The question here is which biaxial strain in the (010) plane gives Ta2Nb2AsP3 (Cm) a volume per atom of 16.00 Å³, to within 0.05 Å³. Calculations with PET-MAD-S 1.6, run in UPET 0.3.1, are used to answer it. Calculations are available only at the following settings: -2.4, -1.2, 0, +1.2 and +2.4 %.

Starting at 0 %, the result is 16.25 Å³. So far the result is too high. It is known that stretching a crystal usually gives it more volume. The search therefore continues with -1.2 %, and the calculation returns 16.01 Å³. This value satisfies the tolerance, so the protocol stops at this point.